### Target minimum direct gap in crystals of three elements: a candidate search

Among 11 crystals of three elements, one with a minimum direct gap of 2.04 eV (within 0.10 eV) is sought. Candidates are calculated one after the other with rev-vdW-DF2 in VASP 6.6.1. Structural relaxation was done separately with PBEsol, and the relaxed structures were used as input.

The following table lists the mean atomic mass of the candidates, which is known beforehand.

| candidate | structure | mean atomic mass (u) |
|---|---|---|
| Si2SnO6 | C2 | 30.10 |
| Si3Ge3N8 | P-6 | 29.59 |
| Ga2CdS4 | I-4 | 54.30 |
| Al4AsP3 | Cm | 34.47 |
| Ge2SnN4 | R3m | 45.71 |
| TaAlO4 | C2/c | 45.32 |
| CdCO3 | R-3c | 34.48 |
| MgPt3O6 | Cmmm | 70.55 |
| MgZn3O4 | P4/mmm | 35.56 |
| BaSnO3 | cubic perovskite | 60.81 |
| Al2GaN3 | I4/mmm | 27.62 |

Earlier results for crystals of three elements indicate that those with a higher mean atomic mass mostly have a smaller minimum direct gap, and the choice was guided by this.

The search begins with MgPt3O6. Its minimum direct gap comes out as 0.36 eV. This is too low, so a crystal with a lower mean atomic mass is taken next: Ga2CdS4, with a mean atomic mass of 54.30 u. It gives 2.10 eV. This is therefore the crystal that was being looked for, with the target of 2.04 eV met within tolerance.